### Finding a suitable defect formation energy among point defects in crystals that contain yttrium

One by one, 8 point defects in crystals that contain yttrium are calculated with MACE-MPA-0 in MACE, with the goal of finding a defect formation energy of 6.796 eV within 0.200 eV.

For each candidate, the table below lists the outward shift of the neighbours obtained in earlier calculations.

| candidate | crystal structure | defect | mean outward shift of neighbours (Å) |
|---|---|---|---|
| Y3Sc2AlN6 | P3m1 | Sc-on-Y antisite (site 2 of 3), cell of 36 atoms | -0.07 |
| Y2CN2O2 | P6_3/mmc | C vacancy, cell of 41 atoms | -0.64 |
| YScInN3 | P3m1 | In-on-Sc antisite (site 1 of 2), cell of 36 atoms | 0.06 |
| La3YO6 | P3m1 | O vacancy (site 3 of 6), cell of 29 atoms | -0.02 |
| YSc | WC type | Y-on-Sc antisite, −2.4% biaxial strain in the (0001) plane, cell of 36 atoms | 0.04 |
| LiYAlSi2 | Imm2 | Li vacancy, cell of 34 atoms | 0.01 |
| YNbO4 | P2/c | O vacancy (4-fold site), cell of 23 atoms | 0.09 |
| YScAlN3 | Pm | Al vacancy (6-fold site), cell of 23 atoms | 0.15 |

The choice of candidates is guided by earlier results for point defects in crystals that contain yttrium, in which a larger outward shift of the neighbours usually came with a higher defect formation energy.

The first candidate is the Sc-on-Y antisite in Y3Sc2AlN6, and its defect formation energy comes out as -0.537 eV. This is too low, so a crystal with a larger outward shift of the neighbours is chosen next: the Al vacancy in YScAlN3, with an outward shift of the neighbours of 0.15 Å. It gives 6.751 eV. That crystal meets the target within the tolerance, so the search concludes here, having taken two runs.